Finding the biaxial strain in the (0001) plane that gives MgCN2 (R-3m) a chosen minimum direct gap

My aim was to find the biaxial strain in the (0001) plane for which the minimum direct gap of MgCN2 (R-3m) comes to 5.339 eV with an accuracy of 0.020 eV. I did this with r2SCAN in GPAW. Runs were possible only at -1.2, 0, +1.2 and +2.4 %, so I had to choose from these values.

My first run, at 0 %, gave 5.221 eV.

The first result was too low. To see which direction would bring it up, I also calculated at +2.4 % and got 5.005 eV.

The straight line through the two most recent points meets the target at about -1.3 %, so I chose -1.2 % as the nearest possible setting. This gave 5.332 eV.

Since this lies within the tolerance, I took it as the final result and stopped.